The question is which biaxial strain in the (0001) plane brings the volume per atom of CoGeBi2O6 (R3) to 11.53 Å³, with a tolerance of 0.01 Å³. It is answered with LDA calculations in VASP 6.6.1. Only the following settings can be computed: -2.25, -1.5, -0.75 and 0 %.

The search begins at -1.5 %, which gives 11.38 Å³. The next run uses -0.75 % and gives 11.46 Å³. It was chosen because the value so far is too low and stretching a crystal usually gives it more volume. The linear estimate from the last two runs is about -0.09 %. The closest setting that can be run is 0 %, and it gives 11.53 Å³. This meets the target within the tolerance. The search ends after three runs.